Finding the biaxial strain in the (0001) plane that gives La2LuYO6 (P3m1) a set mean nearest-neighbour distance

We sought the biaxial strain in the (0001) plane at which the mean nearest-neighbour distance of La2LuYO6 (P3m1) reached 2.3116 Å to within 0.0005 Å, using PBE calculations in CP2K. Runs were possible only at -2.25, -1.5, -0.75 and 0 %.

The first run, at 0 %, gave 2.3175 Å. -1.5 % came next and gave 2.3119 Å. It was chosen because the value had been too high and stretching a crystal usually moves its atoms apart. This met the target of 2.3116 Å within the tolerance after two runs in total.